Finding the pressure that gives ScTa2GaO8 (Imm2) the wanted lattice parameter b

We look for the pressure that brings the lattice parameter b of ScTa2GaO8 (Imm2) to 6.6533 Å, to within 0.0060 Å, calculating with PET-OMat-S in UPET. The settings available for the runs were 0, 2.5, 5, 7.5 and 10 GPa, and no others.

Starting with 0 GPa, we get 6.7489 Å. The value so far is too high. Since pressure usually shortens the lattice parameters, the next setting should lie on the side that corrects this, so we try 2.5 GPa, which gives 6.7161 Å. A linear estimate from the last two runs puts the target near 7.3 GPa, so we run at 7.5 GPa, the closest setting available, and get 6.6564 Å. That is close enough to the target of 6.6533 Å, and the search stops after three runs.